### A search of crystals that contain strontium for a given mean nearest-neighbour distance

We seek, among 10 crystals that contain strontium, a crystal whose mean nearest-neighbour distance is 2.1611 Å to within 0.0400 Å. Each candidate is calculated in turn using r2SCAN in VASP.

The mean atomic mass is already known for each candidate:

```
candidate     structure  mean atomic mass (u)
Sr2Ti2Bi2OF2     I4/mmm                    83
Sr2CuCl2O2       I4/mmm                    49
Sr2NbBiO6          Amm2                    57
SrI2           fluorite                   114
SrCaHfTiO6        F-43m                    45
SrCaPd8Sn4         I422                   104
SrLiNb2O6          Cmmm                    38
Sr6BiPN2          Fm-3m                    79
Sr2ZnBi2           Ibam                   132
Sr2ZrSnO6        P4/mbm                    48
```

In earlier results for crystals that contain strontium, crystals with a higher mean atomic mass mostly have a larger mean nearest-neighbour distance. This rule, which applies to crystals that contain strontium, directs the search.

We begin with Sr2CuCl2O2 and obtain 2.4183 Å. The result exceeds the target. We therefore choose SrLiNb2O6, whose mean atomic mass is lower (38 u), and obtain 2.1150 Å. Drawing a straight line through the last two points gives a target mean atomic mass of about 40 u. The candidate closest to this is SrCaHfTiO6, with 45 u. It yields 2.1294 Å. This crystal is the one sought, and the search ends.